One at a time, 11 crystals of three elements are calculated with PET-OMAD-S in UPET until one reaches a maximum zone-centre phonon frequency without LO shift of 376.23 cm⁻¹, within 20.00 cm⁻¹. The mean nearest-neighbour distance of every candidate is known from earlier calculations:

```
candidate  structure  mean nearest-neighbour distance (Å)
In2H2C         I-4m2                                 2.02
Sc2AlC2       I4/mmm                                 2.07
ScAlAu2      Heusler                                 2.82
Ag2W3O9        P-3m1                                 2.04
MgHgTe2       P6_3mc                                 2.80
GaTlSe2       I4/mcm                                 2.63
Li2AgAu      Heusler                                 2.66
In3As2N        I-4m2                                 2.43
Ti2IN          P-6m2                                 2.37
InBAs2           R3m                                 2.23
SiPb3S8         R-3m                                 2.47
```

In earlier results for crystals of three elements, those with a larger mean nearest-neighbour distance mostly have a lower maximum zone-centre phonon frequency without LO shift. The choice of candidate follows this trend.

The search starts with ScAlAu2, which gives 235.00 cm⁻¹. Below the target. Next is GaTlSe2, whose mean nearest-neighbour distance is smaller at 2.63 Å, giving 264.02 cm⁻¹. Since the result lies below the target, SiPb3S8 comes next, with a smaller mean nearest-neighbour distance of 2.47 Å. Its value is 369.43 cm⁻¹. This is the crystal the search was looking for.